Goal: among 8 films that contain cadmium, one with an ionisation energy of 8.094 eV, within 0.030 eV. I run RPBE in GPAW 26.7.0 on the candidates one after the other. I used structures relaxed beforehand with PBE. The band gap for every candidate is known from previous runs. Here they are:

```
candidate,crystal structure,film,band gap (eV)
ZnCdO2(11-20),P3m1,6.9 Å,0.97
HgCdSe2(11-20),P3m1,8.8 Å,1.16
ZnCdSe2(11-20),R3m,16.8 Å,1.29
Cd2AsCl(11-20),P3m1,6.7 Å,1.11
CdSb4(001),P2_1/c,4.5 Å,0.54
MgCd2Te3(11-20),P3m1,4.7 Å,2.46
Zn2CdS3(100),I-4m2,7.9 Å,2.09
CdF2(111),fluorite,15.8 Å,3.18
```

Among films that contain cadmium, a larger band gap has mostly gone with a higher ionisation energy in earlier results, so I let that guide the choice.

Candidate 1 is HgCdSe2(11-20). Result: 5.590 eV. To bring the value up I chose CdF2(111), whose band gap of 3.18 eV is larger. Its result is 8.088 eV. Good enough: this crystal meets the target, and it took two runs.